Calculations with LDA in VASP 6.6.1 are used to identify which of 12 sheets that contain iodine has a minimum direct gap of 1.74 eV, to within 0.07 eV. They are done one candidate at a time.

The table below lists the mean nearest-neighbour distance of every candidate, taken from earlier calculations.

| candidate | form | mean nearest-neighbour distance (Å) |
|---|---|---|
| MgI2 | single layer | 2.879 |
| CaSnI2F2 | single layer | 2.647 |
| SrSnI2F2 | single layer | 2.729 |
| ZrHfI2N2 | single layer | 2.424 |
| CuI | 3 layers | 2.544 |
| ZrHfAs2I2 | single layer | 2.763 |
| ZrHfP2I2 | single layer | 2.701 |
| NbSI2 | single layer | 2.497 |
| CdI2 | 2 layers | 2.944 |
| Sb2IBrO2 | 2 layers | 2.549 |
| HgI2 | single layer | 2.779 |
| NbSeI2 | single layer | 2.552 |

The choice is guided by earlier results for sheets that contain iodine, which show that those with a larger mean nearest-neighbour distance mostly have a larger minimum direct gap. The first candidate is SrSnI2F2, and its minimum direct gap comes out as 2.41 eV. The result exceeds the target. The next candidate therefore has a smaller mean nearest-neighbour distance: CaSnI2F2 (2.647 Å), which gives 2.39 eV. Since the value lies above the target, CuI follows, with its smaller mean nearest-neighbour distance of 2.544 Å. It yields 1.75 eV. With this value the target of 1.74 eV is met within the tolerance, and this crystal is taken as the one sought.